### The mean nearest-neighbour distance of crystals of four elements: finding a suitable crystal

In this exercise, the mean nearest-neighbour distance of 13 crystals of four elements is calculated candidate by candidate with PET-OMAD-S in UPET, until one is found at 2.72 Å within 0.02 Å.

The mean atomic mass of each candidate is already known and is listed below.

| candidate | mean atomic mass (u) |
|---|---|
| GeSb2Te2Se2 (Imm2) | 104 |
| CaZrPd2Pb (Cmmm) | 110 |
| CsAg2SbTe4 (I-42m) | 123 |
| Na2MoSiO6 (R-3) | 27 |
| YAlInP3 (I4mm) | 54 |
| GaBSbP3 (P3m1) | 49 |
| ZrTaCN (P4/mmm) | 75 |
| NaLiSb2Se4 (Pmm2) | 74 |
| Cd2HgTe2Se (I-4m2) | 127 |
| Mg3Hg4Se5S2 (R3m) | 95 |
| Sr2VInS6 (Pmm2) | 53 |
| Ti3Al6CuPt2 (Imm2) | 63 |
| Cd4TeSe2S (C2/m) | 96 |

Earlier results for crystals of four elements show that those with a higher mean atomic mass mostly have a larger mean nearest-neighbour distance as well. This guides the choice of the next candidate.

The first candidate is Mg3Hg4Se5S2. Its mean nearest-neighbour distance comes out as 2.56 Å.

The value lies below the target, which points to a crystal with a higher mean atomic mass. For CaZrPd2Pb, with 110 u, the result is 2.81 Å.

A straight line through the last two results puts the target at a mean atomic mass of about 105 u. Of the remaining candidates, GeSb2Te2Se2 comes nearest (104 u), and it gives 2.71 Å.

This meets the requirement, and the search is complete after three runs.